Which of the crystals that contain niobium has the wanted formation energy?

Among 11 crystals that contain niobium, we look for one with a formation energy of -1.332 eV/atom, within 0.100 eV/atom. The formation energy is calculated with PBE using CP2K 2026.2, for one candidate after another.

The following table shows the mean nearest-neighbour distance of the candidates, as found in earlier calculations.

\begin{tabular}{lr}
\hline
candidate & mean nearest-neighbour distance (Å) \\
\hline
Ba2ScNbO6 (Pmm2) & 2.169 \\
HfNbSiGe (Pmm2) & 2.662 \\
Ti2NbCN2 (Immm) & 2.151 \\
NbSbSe4 (Cmmm) & 2.635 \\
Hf4Nb2C3N3 (Pm) & 2.233 \\
TiNb (CsCl type) & 2.833 \\
TiNbGe4 (F222) & 2.663 \\
TiNbCN (P4/mmm) & 2.182 \\
SrTiNbSnO6 (F-43m) & 2.168 \\
NbCo3 (Cu3Au type) & 2.575 \\
NbAl5 (R-3c) & 2.756 \\
\hline
\end{tabular}

The choice is guided by earlier results for crystals that contain niobium. In these, a larger mean nearest-neighbour distance mostly comes with a higher formation energy.

The first candidate is NbSbSe4, with a formation energy of -0.283 eV/atom. This is too high, so a crystal with a smaller mean nearest-neighbour distance comes next: Hf4Nb2C3N3, with 2.233 Å. It gives -1.352 eV/atom. This crystal therefore meets the target, and the search stops after two runs.